The question for this entry: which of 9 crystals that contain tellurium has a minimum direct gap of 2.23 eV, within 0.06 eV? We calculate the minimum direct gap with PBE+D3 in Quantum ESPRESSO, one candidate at a time. The crystal structures were relaxed beforehand with PBE, not with the method used for these values.

We have the mean atomic mass for all candidates in hand. Here it is.

<table>
<tr><th>candidate</th><th>structure</th><th>mean atomic mass (u)</th></tr>
<tr><td>MgCdTe2</td><td>P-4m2</td><td>98.0</td></tr>
<tr><td>Zn4HgTeSe4</td><td>Imm2</td><td>90.6</td></tr>
<tr><td>Mg4Te3Se</td><td>Cm</td><td>69.9</td></tr>
<tr><td>KSrLaTeO6</td><td>F-43m</td><td>48.9</td></tr>
<tr><td>ZnCdTeSe</td><td>R3m</td><td>96.1</td></tr>
<tr><td>CdTe</td><td>wurtzite</td><td>120.0</td></tr>
<tr><td>K2Te</td><td>antifluorite</td><td>68.6</td></tr>
<tr><td>CdTe</td><td>zinc blende</td><td>120.0</td></tr>
<tr><td>ZnPbTeSe</td><td>R3m</td><td>119.8</td></tr>
</table>

Among crystals that contain tellurium, a higher mean atomic mass mostly goes with a smaller minimum direct gap, according to earlier results. This tells us where to look first.

Our first calculation is for ZnPbTeSe: 1.44 eV. Since we fell short, we look for a lower mean atomic mass. Zn4HgTeSe4, at 90.6 u, gives 0.35 eV. With Zn4HgTeSe4 we went further from the target instead of closer. The mean atomic mass clearly does not decide everything, but we continue. To bring the value up we choose a lower mean atomic mass: KSrLaTeO6 has 48.9 u and gives 2.21 eV. That is close enough to 2.23 eV, and this crystal is the one we were after.